Aim: find which of 9 molybdenum-doped crystals reaches a substitution energy of 1.6 eV, give or take 0.2 eV. Method r2SCAN+D3(BJ), program unnamed, one crystal at a time. Table of distance to the site's neighbours for the candidates, taken from earlier calculations:

| candidate | crystal structure | defect | mean distance to neighbours (Å) |
|---|---|---|---|
| W2Se3S | P3m1 | Mo-doped, cell of 24 atoms | 2.4757 |
| NbS3 | P-1 | Mo-doped, cell of 32 atoms | 2.5066 |
| HfTaNbC3 | I4mm | Mo-doped, cell of 30 atoms | 2.2640 |
| Ta2Si | I4/mcm | Mo-doped, cell of 24 atoms | 2.9912 |
| GaP | zinc blende | Mo-doped, cell of 32 atoms | 2.3435 |
| LaYNb2O8 | C2 | Mo-doped, cell of 24 atoms | 1.8611 |
| Cu3PSe4 | I-42m | Mo-doped, cell of 40 atoms | 2.3883 |
| Ba2LaTaO6 | R-3 | Mo-doped, cell of 40 atoms | 1.9779 |
| YTaO4 | C2/c | Mo-doped, cell of 24 atoms | 1.8736 |

Among molybdenum-doped crystals, a larger distance to the site's neighbours has mostly gone with a lower substitution energy in earlier results, so I let the distance to the site's neighbours guide my choice.

For Mo-doped W2Se3S, the first candidate, the substitution energy is -0.3 eV. Too low, so next a crystal with a smaller distance to the site's neighbours: Mo-doped HfTaNbC3, at 2.2640 Å. It gives 1.6 eV. This is the crystal I was looking for, and the search ends after two runs.